Finding the biaxial strain in the (001) plane that gives LaCN2Cl (P2_1/m) a chosen band gap

For LaCN2Cl (P2_1/m), a band gap of 3.07 eV is targeted, with a tolerance of 0.01 eV. The biaxial strain in the (001) plane is varied, and each setting is calculated with optB88-vdW in SIESTA 5.4.2. Each crystal structure had first been relaxed using PBEsol. The available runs cover the settings 0, +1.5, +3 and +4.5 %. No other setting can be run.

Starting at 0 %, the calculation returns 3.32 eV. The first run was made at an extreme setting. Its result was too high. This left only the settings on one side as candidates. The next choice was +3 %, which gave 3.16 eV.

A straight line through the last two runs reaches the target at about +4.7 %. The nearest available setting is +4.5 %, which gives 3.07 eV. This value is within the tolerance. The search ends after three runs.